### Screening crystals that contain indium by band gap: a guide for beginners

In this example we have 12 crystals that contain indium and want to find one whose band gap is 0.35 eV, within 0.06 eV. The band gap is calculated for one candidate at a time, using LDA in VASP. The geometry of each crystal was taken from a previous relaxation, which used PBEsol as its method. For each candidate the mean atomic mass is known in advance, as the following table shows.

```
candidate,structure,mean atomic mass (u)
AlIn2P3,I-4m2,58.3
AlGaInP3,C222_1,50.7
AlIn3AsP3,Aem2,67.4
GaInN2,P3m1,53.1
LiInSe2,I-42d,69.9
Mn6In2CN,P4/mmm,58.5
ScAl2InO6,Cm,31.0
NaInPtPb,F-43m,135.0
InCuSeS,R3m,72.3
GaIn6P7,R3m,69.7
InCoAu2Sn2,Immm,134.2
ScGaInN3,P3m1,45.3
```

We can let earlier results guide the search. Among crystals that contain indium, those with a higher mean atomic mass have mostly shown a smaller band gap.

We begin with Mn6In2CN, whose band gap comes out as 0.00 eV. Since the result is too low, the next candidate should have a lower mean atomic mass. ScGaInN3, at 45.3 u, gives 1.48 eV. From a linear estimate based on the last two results, the target lies at a mean atomic mass of about 55.4 u. Among those left, GaInN2 is nearest (53.1 u) and gives 0.34 eV. This crystal therefore meets the target of 0.35 eV within the tolerance, and the search stops after three runs.